The volume per atom of MgZnCd2O4 (P3m1) should come to 14.471 Å³, within 0.008 Å³. The biaxial strain in the (11-20) plane that achieves this is sought with PBE in VASP. At -1.5, -1, -0.5 and 0 % a run is possible, and at no other setting.

Starting at 0 % yields 14.589 Å³.

The value so far is too high. Since stretching a crystal usually gives it more volume, the next setting is -1 %. It gives 14.475 Å³.

This lies within the tolerance. Done in two runs.